Sought: a crystal among 9 crystals with the zinc-blende structure with a band gap of 2.928 eV, to within 0.100 eV. Calculations use WC in FLEUR MaX-R8.1, one candidate after another. The crystal structures were relaxed beforehand with PBEsol. The table gives the mean atomic mass, already known, for every candidate.

| candidate | mean atomic mass (u) |
|---|---|
| TiC | 29.94 |
| CuI | 95.22 |
| BeSe | 43.99 |
| BeS | 20.54 |
| HfC | 95.25 |
| MgO | 20.15 |
| CuS | 47.80 |
| ZrC | 51.62 |
| GaBi | 139.35 |

Among crystals with the zinc-blende structure, a higher mean atomic mass mostly goes with a smaller band gap, according to earlier results. The choice of candidate follows this. Calculated first, GaBi gives a band gap of 0.000 eV. The value falls short, so the next candidate has a lower mean atomic mass: ZrC (51.62 u), giving 0.412 eV. Too low, so the search moves to a lower mean atomic mass. BeS, at 20.54 u, gives 2.921 eV. Its result matches the target of 2.928 eV within the tolerance, and the search stops after three runs.